We search 12 crystals that contain gallium for one with a density of 12.79 g/cm³, within 0.10 g/cm³, and calculate the density with PET-OMAD-S in UPET 0.3.1 for one candidate at a time.

Each candidate comes with a known mean atomic mass, listed below.

```
candidate             mean atomic mass (u)
GaAu (Pnma)                          133.3
GaAl3As4 (Cm)                         56.3
GaC (P6_3/mmc)                        40.9
Ga3In2Sb3N8 (Pm)                      57.3
Ga2AsN (Pmn2_1)                       57.1
LiGaS2 (P-3m1)                        35.2
Ga3In3Sb5P (Cm)                       99.5
SrLi2Ga2 (I4/mmm)                     48.2
LiGaC (half-Heusler)                  29.6
AlGa2InP4 (R3m)                       50.6
AlGa4In3As8 (Pm)                      78.1
GaIn3AsP3 (Amm2)                      72.8
```

For crystals that contain gallium, earlier results show that the density mostly rises with the mean atomic mass, with a higher mean atomic mass giving a higher density. This steers the search. For AlGa2InP4, the first candidate, we get 3.92 g/cm³. The result is too low, so we move to a crystal with a higher mean atomic mass: Ga3In3Sb5P, with 99.5 u. It gives 5.54 g/cm³. The last value lies below the target, so the next candidate needs a higher mean atomic mass. We choose GaAu (133.3 u), which gives 12.78 g/cm³. With this result the crystal matches 12.79 g/cm³, and the search stops after three runs.